# Searching single layers for a given ionisation energy

There are 12 candidates, all single layers. The goal is an ionisation energy of 5.49 eV, with a tolerance of 0.10 eV. Calculations use LDA in Quantum ESPRESSO, one crystal at a time. Earlier calculations give the band gap of each candidate:

| candidate | band gap (eV) |
|---|---|
| In4Te2SeS | 1.4 |
| GaN | 2.5 |
| WMoTe4 | 1.2 |
| GeTe | 0.7 |
| Pb2TeSe | 0.7 |
| PbBrF | 2.9 |
| WMoSe4 | 1.6 |
| Y2TeSe2 | 0.9 |
| WMoS4 | 1.9 |
| CdPO3 | 1.7 |
| GeF4 | 4.7 |
| FePS4 | 0.3 |

The choice is guided by earlier results for single layers. There, a larger band gap usually means a higher ionisation energy.

Candidate one is CdPO3. Result: 7.85 eV. The result is too high. Next is FePS4, with a smaller band gap (0.3 eV). It gives 5.49 eV. The result matches 5.49 eV. This crystal is the answer.